The aim is to locate the share of N replaced by P for which CrWN2 (P3m1) has a maximum zone-centre vibration frequency of 466 cm⁻¹, accurate to 4 cm⁻¹, and UPET calculations at the PET-OMat-S level serve this purpose. Only the settings 25, 50, 75 and 100 % are accessible to the calculations, which restricts the comparison to these points.

At 25 %, the initial calculation yields 532 cm⁻¹.

A value that is too high at the very end of the range leaves only the settings on one side to be tried, and the search accordingly moved to 50 %, where the result was 498 cm⁻¹.

Linear estimation from the two most recent results places the target near 74 %. The closest setting on offer is 75 %, where the result is 464 cm⁻¹.

The result is therefore close enough to the target, and the search concluded after three runs.